Calculations with PBEsol, run in CP2K, were used to find the biaxial strain in the (001) plane that brings the minimum direct gap of MgO (rock salt) to 4.058 eV, allowing a deviation of 0.020 eV. For this question the available runs cover -0.8, 0, +0.8 and +1.6 % only.

The opening run is made at 0 % and comes out at 4.182 eV.

That is above the target, but one run alone does not reveal the direction to take. A second run at +0.8 % yields 4.066 eV. The value is close enough to the target of 4.058 eV, which ends the search after two runs.